For Ca3WO6 (R-3), the question is which biaxial strain in the (0001) plane gives a band gap of 3.155 eV, within 0.007 eV. Calculations with LDA, run in SIESTA 5.4.2, are used to answer it. The crystal structures were relaxed beforehand with r2SCAN, a different method from the one used for the values here. The data set covers the settings -2, -1, 0, +1 and +2 % and no others.

The search starts at 0 %, and the value there is 3.237 eV. Too high so far. A second point is needed to see the direction, and the run at -1 % gives 3.271 eV. Drawing a straight line through the last two points gives about +2.4 % for the target. The nearest setting we can use is +2 %. It gives 3.156 eV. This is within the tolerance, so the search ends here.